**Selection of crystals of 5 elements by band gap**

The question was which of 16 crystals of 5 elements had a band gap of 1.750 eV, within 0.100 eV. It was answered by PBEsol calculations in VASP, one candidate after another. The formation energy of each candidate was known from earlier calculations and is listed below.

```
candidate	structure	formation energy (eV/atom)
Mg3ZnBe2Cd2S8	P2	-1.019
KCaZrNbO6	F-43m	-2.964
BaSr2Si6N2O12	P-3	-2.770
SrLi2TaNbO7	P4/nmm	-2.842
ZrHfTiSnO8	C222	-2.982
MnFe4Ni8PdPt2	Fmm2	-0.071
HfSi2Ge2Sn3O16	Pmm2	-2.171
Al3GaIn2SbAs5	Cm	-0.269
KNaLa2Sn4O12	I4/mmm	-2.212
Zr3HfNbC3N2	Imm2	-1.311
TaNb3Ge4Sn2Sb2	I4mm	-0.335
BaSrTiNbO6	F-43m	-3.131
La2Al3Ga3Pd2Pt2	P-3m1	-0.878
BaCaZrHfO6	F-43m	-3.375
Li2TaNb3In2N8	C222	-0.710
HfTiTaVSi8	Cm	-0.499
```

Earlier results for crystals of 5 elements showed that those with a higher formation energy mostly had a smaller band gap. This guided the choice of candidates.

The first calculation, for Zr3HfNbC3N2, gave a band gap of 0.000 eV. The result was below the target, and the next candidate was chosen with a lower formation energy. This was BaSr2Si6N2O12 (−2.770 eV/atom), which gave 4.655 eV. A linear estimate from the last two results placed the target near a formation energy of −1.859 eV/atom. The closest remaining candidate was HfSi2Ge2Sn3O16, at −2.171 eV/atom, which gave 1.710 eV. The search ended here, since this crystal was the one being looked for.